# Selection among crystals that contain zinc by effective electron mass

We sought, among 10 crystals that contain zinc, one with an effective electron mass of 0.47 mₑ, within 0.01 mₑ. The effective electron mass was calculated for one candidate at a time, using rSCAN in GPAW 26.7.0.

Earlier calculations provide the band gap for every candidate, as given below.

\begin{tabular}{lrr}
\hline
candidate & structure & band gap (eV) \\
\hline
MgZn2S3 & P3m1 & 2.902 \\
ZnIn2Te4 & I-4 & 1.322 \\
ZnTe & zinc blende & 1.804 \\
MgZn2Se3 & P3m1 & 2.095 \\
ZnHgS2 & P3m1 & 0.866 \\
MgZn2Te3 & P3m1 & 1.860 \\
ZnBeS2 & P3m1 & 3.575 \\
HgZnTe2 & P3m1 & 0.452 \\
ZnAlGaSiAs4 & I-4 & 1.595 \\
MgZn2O3 & P3m1 & 1.785 \\
\hline
\end{tabular}

Guided by earlier results for crystals that contain zinc, candidates were chosen on the basis that a larger band gap mostly goes with a larger effective electron mass among them.

The first candidate, ZnHgS2, gives an effective electron mass of 0.11 mₑ. Next, ZnBeS2 was chosen for its larger band gap of 3.575 eV, since the previous value was too low. It yields 0.47 mₑ. No other candidates were needed, because this crystal meets the target of 0.47 mₑ within the tolerance.